The goal is a crystal with a minimum direct gap of 2.7 eV. A deviation of up to 0.1 eV is accepted. There are 10 crystals that contain lanthanum to choose from. We calculate them one by one with HSE06@PBE in GPAW. These calculations start from structures relaxed beforehand with PBEsol.

The known mean atomic mass of the candidates is as follows.

\begin{tabular}{lrr}
\hline
candidate & structure & mean atomic mass (u) \\
\hline
LaGaO3 & R-3c & 51.33 \\
LaAlO3 & Cmcm & 42.78 \\
LaYGa2O6 & Fm-3m & 46.33 \\
La2Zr2O7 & Fd-3m & 52.02 \\
LaMg2TaO6 & R-3 & 46.45 \\
LaBi2ClO4 & P4/mmm & 82.04 \\
La2Sn2O7 & Fd-3m & 57.02 \\
LaTaGe2O8 & I-4m2 & 49.43 \\
CaLaAlO4 & I4mm & 38.57 \\
KLaS2 & R-3m & 60.53 \\
\hline
\end{tabular}

Among crystals that contain lanthanum, earlier results link a higher mean atomic mass to a smaller minimum direct gap in most cases. This guides the search. LaMg2TaO6 is calculated first. It gives 6.2 eV. The value exceeds the target. A higher mean atomic mass is called for. KLaS2 has 60.53 u and gives 3.8 eV. Too high. The next candidate should have a higher mean atomic mass. LaBi2ClO4, at 82.04 u, gives 2.7 eV. This is the crystal that was looked for. The search took three runs.